To find which of 13 crystals of space group P1 has a minimum direct gap of 2.966 eV within 0.100 eV, I calculated the candidates one by one with PBE in GPAW 26.7.0. The table below gives the formation energy of every candidate, taken from earlier calculations.

```
candidate     formation energy (eV/atom)
Zn2CdSnO4                         −1.152
Sc2AlIn3N6                        −0.685
Mg4Zr2SiSnN8                      −0.959
HfSi2GeN4O2                       −1.323
Mg4Hf2SiSnN8                      −0.969
ZrHfSi2N4O2                       −1.686
CsSrI3                            −1.783
ScAgTeS                           −0.888
HfTiSi2N4O2                       −1.669
CdSiGeSnO7                        −1.811
HfSiGe2N4O2                       −1.090
CsSrCl3                           −2.348
GeSnSb4S8                         −0.243
```

To choose among the candidates, I relied on earlier results for crystals of space group P1: in these, the minimum direct gap is mostly smaller where the formation energy is higher. The minimum direct gap of Mg4Hf2SiSnN8, the first candidate, is 2.660 eV. The value is below the target. Moving to a lower formation energy, I calculated HfSiGe2N4O2, whose formation energy is −1.090 eV/atom, and found 2.883 eV. With this result, the crystal meets the target value 2.966 eV, and no further candidates were needed.